This section searches for the biaxial strain in the (100) plane that gives Zn3WN4 (Pmn2_1) a density of 7.571 g/cm³, within 0.010 g/cm³, using PBEsol in VASP 6.6.1. Only the settings -3.6, -2.4, -1.2 and 0 % can be used for runs.

Our first setting is 0 %. The result is 7.475 g/cm³.

The current value is too low. Since stretching a crystal usually lowers its density, the next setting has to lie on the side that corrects this, which is -1.2 %. It gives 7.570 g/cm³. Since this is close enough to 7.571 g/cm³, within the tolerance, no further runs are needed. The search took two runs in total.